To find where the lattice parameter c of AlBPN (P3m1) comes to 5.3319 Å, within 0.0200 Å, we vary the share of P replaced by Sb and calculate each setting with vdW-DF3-opt2 in Quantum ESPRESSO. Each candidate setting must come from this list: 0, 33.3, 66.7 and 100 %.

Starting at 100 %, we get 5.7801 Å. No setting lies past the first one, and that first run gives a value that is too high. The search therefore turns to the remaining side and tries 66.7 %, which produces 5.6221 Å. Drawing a straight line through the two latest points puts the target near 6 %. At 0 %, the nearest setting we can use, the value is 5.3270 Å. The value falls inside the tolerance around the target, which ends the search after three runs.